This page records a search for the shear strain between [1-100] and [0001] that brings the minimum direct gap of LaZnAgAs2 (P3m1) to 0.39 eV (tolerance 0.01 eV), using PBE as implemented in VASP. Only the following settings can be computed: 0, +1.8, +3.6 and +5.4 %.

The value obtained at 0 %, the starting point, is 0.21 eV. The value from the first run, taken at an end of the range, was too low. Since the search cannot go further in that direction, it proceeds to +3.6 %, where the value is 0.32 eV. Fitting a straight line to the two most recent points suggests about +5.9 %. The closest setting that can be used is +5.4 %, where the result is 0.39 eV. The result is within the tolerance, so no further runs are needed. The search required three runs in total.

All of the runs discussed so far are collected in the table below, in chronological order.

```
strain (%)  minimum direct gap (eV)
0                              0.21
3.6                            0.32
5.4                            0.39
```